Among 11 films that contain nitrogen, a crystal with a surface energy of 2.7 J/m² ± 0.1 J/m² is sought. Candidates are calculated one by one with r2SCAN+D4 in the unnamed plane-wave code.

Earlier calculations give the following values of the mean nearest-neighbour distance for the candidates.

```
candidate      crystal structure    film  mean nearest-neighbour distance (Å)
CsCN(010)                   Amm2  17.2 Å                                 1.86
Ga2PN(11-20)                P3m1   5.3 Å                                 2.00
In3P2N(11-20)               P3m1   3.9 Å                                 2.28
Al2BN3(100)               Cmc2_1   8.9 Å                                 1.68
Zn2GaNO2(100)             Cmc2_1   9.6 Å                                 1.91
Si3N4(0001)               P6_3/m   5.8 Å                                 1.65
Ga5AsP3N(100)               Imm2   7.5 Å                                 2.21
Ga3AlN4(010)                C2/m   6.0 Å                                 1.93
InAlN2(11-20)               R-3m   6.2 Å                                 1.96
Sr2NF(001)                 Fd-3m  10.6 Å                                 2.54
AlN(11-20)              wurtzite   6.3 Å                                 1.81
```

In earlier results for films that contain nitrogen, mean nearest-neighbour distance and surface energy mostly move in opposite directions, with a larger mean nearest-neighbour distance corresponding to a lower surface energy. Candidates are chosen accordingly.

Starting with InAlN2(11-20) gives 2.1 J/m². Since the result falls short of the target, the search turns to CsCN(010), whose mean nearest-neighbour distance is smaller, at 1.86 Å. Its result is 0.2 J/m². Contrary to the rule, CsCN(010) lies further from the target than the previous candidate, so the mean nearest-neighbour distance does not determine the result alone. Since the result falls short of the target, the search turns to Si3N4(0001), whose mean nearest-neighbour distance is smaller, at 1.65 Å. Its result is 3.1 J/m². By a linear estimate, the target corresponds to a mean nearest-neighbour distance of roughly 1.68 Å. Of those left, Al2BN3(100), at 1.68 Å, is the closest and yields 3.1 J/m². The value is above the target. The next candidate, AlN(11-20), has a larger mean nearest-neighbour distance (1.81 Å) and gives 2.7 J/m². This is within the tolerance of the target, so this crystal is the one sought.